### Mo (bcc): finding the share of Mo replaced by W that gives the wanted Young's modulus

The task: find the share of Mo replaced by W at which Mo (bcc) has a Young's modulus of 266.6 GPa, within 3.0 GPa. We use PET-OMAD-S in UPET 0.3.1 for each run. Keep the available settings in mind. They are 0, 25, 50, 75 and 100 %, and nothing in between.

The first run, at 0 %, gives 247.5 GPa.

The first run sat at one end of the settings, and the value was too low. There is nowhere to go but the other way. So the next run uses 50 %, which gives 286.2 GPa.

A straight line through the last two points meets the target at roughly 25 %. So we try 25 % next. The result is 265.4 GPa.

That falls within the tolerance. We are done after three runs.

All the runs above are gathered in the next table. The order is the order in which they were run.

```
share replaced (%),Young's modulus (GPa)
0,247.5
50,286.2
25,265.4
```